Calculations with OFR2 in VASP are used to search 10 crystals that contain scandium for one with a band gap of 1.74 eV, within 0.10 eV. Only one candidate is calculated at a time. The table below lists the volume per atom of the candidates, taken from earlier calculations.

```
candidate          volume per atom (Å³)
ScB3N4 (P-43m)                    7.884
Sc2C3N6 (C2/m)                   10.815
Ba2ScTaO6 (Fm-3m)                13.817
ScVO4 (I4_1/a)                   10.339
ScAgS2 (P3m1)                    20.375
ScTi5 (P-62m)                    17.956
ScPd2Sn (Heusler)                17.213
ScTa5 (P-62m)                    18.824
Ba2ScAl3O8 (P3)                  15.532
Sc2Si (P-62m)                    19.926
```

For crystals that contain scandium, earlier results indicate that the band gap is mostly smaller where the volume per atom is larger. This trend is used in choosing the next candidate.

The first candidate is ScPd2Sn, and its band gap is found to be 0.00 eV.

This is too low, so a crystal with a smaller volume per atom is taken next: Sc2C3N6, whose volume per atom is 10.815 Å³. It gives 1.77 eV.

This crystal meets the target within the tolerance, and no further candidates are examined after two runs.